Crystals that contain hafnium: selection by mean nearest-neighbour distance

The search covers 14 crystals that contain hafnium, with the goal of a mean nearest-neighbour distance of 2.245 Å to within 0.030 Å. Candidates are calculated one by one with r2SCAN as implemented in VASP. The following table gives the known mean atomic mass of every candidate.

```
candidate   structure  mean atomic mass (u)
ZrHf2TiSi4       Pmm2                  76.1
Hf7CN6           R-3m                  96.1
HfCd3          I4/mmm                 128.9
HfTaNbN3         I4mm                  82.4
Hf2InC       P6_3/mmc                 121.0
HfWO5            I4mm                  63.2
Sr2HfCrO6       Fm-3m                  50.2
ZrHfTiSiO8         P2                  39.5
HfTi4N5          R-3m                  44.0
Hf2TeN2          Immm                 102.5
Hf2TaNb2C5       C2/m                  78.4
Zr2HfSnO8        C222                  50.6
HfTiTaNbN4         P2                  69.5
HfZn2SnO6          R3                  52.4
```

Earlier results for crystals that contain hafnium show that those with a higher mean atomic mass mostly have a larger mean nearest-neighbour distance. This guides the choice of candidates.

The first calculation is made for HfTiTaNbN4 and yields 2.157 Å. Because the last result is too low, the search moves to a crystal with a higher mean atomic mass, namely Hf2TaNb2C5 (78.4 u). The result is 2.252 Å. This is close enough to the target of 2.245 Å, and the search among the crystals ends here.